Screening crystals of two elements for a target density

Among 11 crystals of two elements, a crystal is sought whose density lies within 0.2 g/cm³ of 2.8 g/cm³. The density is obtained candidate by candidate from rev-vdW-DF2 calculations in Quantum ESPRESSO. The search can draw on the mean atomic mass, which is known for each candidate and listed below.

```
candidate	mean atomic mass (u)
WS2 (CdI2 type)	82.7
GeTe (wurtzite)	100.1
MgSi2 (rutile)	26.8
FeS (NiAs type)	44.0
NaBr (rock salt)	51.4
AgF2 (Pbca)	48.6
TiS2 (P6_3/mmc)	37.3
BSb (Fmm2)	66.3
CdS (P3_221)	72.2
ReTe2 (R3m)	147.1
AlTe (R-3m)	77.3
```

Among crystals of two elements, earlier results indicate that a higher mean atomic mass mostly goes with a higher density. The selection of candidates is guided accordingly.

The search started from CdS, for which the calculated density is 5.5 g/cm³. Because the result is too high, a candidate with a lower mean atomic mass followed, namely MgSi2 with 26.8 u. The calculated value is 1.8 g/cm³. The last two results, taken on a straight line, point to a mean atomic mass of approximately 39.1 u. This is best matched among the remaining crystals by TiS2, with 37.3 u. The result was 3.3 g/cm³. After three runs, the search is closed without a suitable crystal. The results obtained, read together with the guiding rule, place the required mean atomic mass between 26.8 u and 37.3 u. No untried candidate lies within these bounds. The nearest value recorded was 3.3 g/cm³, for TiS2.